# Crystals that contain cadmium: screening for a given band gap

The question is which of 13 crystals that contain cadmium has a band gap of 0.289 eV, within 0.060 eV. I calculated candidates one at a time using WC in Elk 10.4.9. The crystal structures were relaxed with PBE before these calculations.

I had the mean atomic mass for every candidate beforehand. Here it is:

```
candidate           mean atomic mass (u)
Mg3CdSe4 (P-43m)                      63
CdZnS2 (P3m1)                         60
MgCdSeS (P3m1)                        62
Cd2TeSe (P-4m2)                      108
Zn2Cd2SeS3 (Pm)                       66
Cd4Se3S (P-43m)                       90
BaCd3O4 (Pm-3m)                       67
MgZn2CdSe4 (P-42m)                    73
MgCd3Se4 (Amm2)                       85
ScInCdSe4 (P222)                      84
ZnCd2SeS2 (P3m1)                      72
HgCdTe2 (P3m1)                       142
Cd2BiCl (P-6m2)                      117
```

I chose the next candidate using a trend from earlier results for crystals that contain cadmium: where the mean atomic mass is higher, the band gap is mostly smaller. The search starts at Zn2Cd2SeS3, whose band gap is 0.723 eV. Above the target, so I went to a higher mean atomic mass. MgCd3Se4 (85 u) gives 0.730 eV. For MgCd3Se4 the value went the wrong way despite its mean atomic mass. The rule of thumb does not hold every time, and I carried on. To bring the value down I chose Cd2TeSe, with a higher mean atomic mass (108 u). It gives 0.277 eV. That is close enough to 0.289 eV, so the search ends with this crystal.